Our candidates are 13 crystals that contain hafnium. The goal is a density of states near the Fermi level of 0.29 states/eV per atom, within 0.04 states/eV per atom. Each calculation uses PBE in VASP 6.6.1 and covers one crystal. Here is the mean atomic mass of each candidate. These values are already known.

| candidate | structure | mean atomic mass (u) |
|---|---|---|
| Hf4AlGeC2 | P-6m2 | 104.70 |
| HfAu | CsCl type | 187.73 |
| YHfRu2 | P4/mmm | 117.38 |
| HfNbCo4Si4 | Cmmm | 61.95 |
| HfSi3Ge2C2 | Pm | 54.00 |
| HfPdWSi | Pmmm | 124.21 |
| HfIn | CsCl type | 146.66 |
| Hf3TiN4 | I4/mmm | 79.92 |
| ZrHf3CN3 | R3m | 85.09 |
| HfWO4 | Cmmm | 71.05 |
| HfMo3N4 | Cmmm | 65.30 |
| LuHf | WC type | 176.73 |
| Hf2W3N5 | P-6m2 | 97.85 |

To choose, we use what earlier results show for crystals that contain hafnium. Those with a higher mean atomic mass mostly have a higher density of states near the Fermi level as well. Our first calculation is for HfAu. It gives 1.24 states/eV per atom. That is too high. So next we pick a crystal with a lower mean atomic mass: ZrHf3CN3, at 85.09 u. It gives 0.29 states/eV per atom. So the search ends here, after two runs. This is the crystal we wanted.